Target: a defect formation energy of 8.15 eV, within 0.50 eV. The candidates are 12 point defects in crystals that contain oxygen. Their defect formation energy is calculated one by one with PBEsol in VASP 6.6.1.

For each candidate, the outward shift of the neighbours is known from previous calculations. The table collects these values.

```
candidate     crystal structure                                                                                        defect  mean outward shift of neighbours (Å)
Ti3Zn2O8                   R-3m                                                           Zn-on-Ti antisite, cell of 26 atoms                                  0.08
BaSnO3         cubic perovskite                                                                  Sn vacancy, cell of 39 atoms                                  0.10
MgAlInO4                    R3m                                                           Mg-on-Al antisite, cell of 28 atoms                                  0.12
LiLa4AuO8                  Cmmm                                                    La vacancy (site 2 of 2), cell of 27 atoms                                  0.12
SnSiO4                     Cmmm    O vacancy (next to 1 Si and 2 Sn), +2% biaxial strain in the (001) plane, cell of 23 atoms                                 -0.09
Mg6ZnO7                    C2/m                                                    Mg vacancy (site 3 of 3), cell of 41 atoms                                  0.14
ZnCdSiO4             I2_12_12_1                                                           Cd-on-Si antisite, cell of 28 atoms                                  0.39
HfTi3O8                    C222                                             Hf-on-Ti antisite (site 2 of 2), cell of 36 atoms                                  0.08
AlInO3                      R3c                                                           Al-on-In antisite, cell of 40 atoms                                 -0.16
GaInO3                      R3c                                                           Ga-on-In antisite, cell of 40 atoms                                 -0.12
MgZnAl2Ga2O8               Imm2                                     O vacancy (next to 2 Al, 1 Ga and 1 Mg), cell of 27 atoms                                 -0.06
IrRuO4                     Cmmm  O vacancy (next to 2 Ir and 1 Ru), −1.5% biaxial strain in the (100) plane, cell of 23 atoms                                 -0.12
```

The candidates are point defects in crystals that contain oxygen. For such point defects in crystals that contain oxygen, earlier results link a larger outward shift of the neighbours with a higher defect formation energy in most cases. The choice relies on this link. The search starts with the Ga-on-In antisite in GaInO3. The result is -0.51 eV. This lies below the target. The search moves to a larger outward shift of the neighbours. The candidate is the Mg vacancy in Mg6ZnO7 (0.14 Å), and it gives 7.81 eV. This crystal is the one sought. The search ends.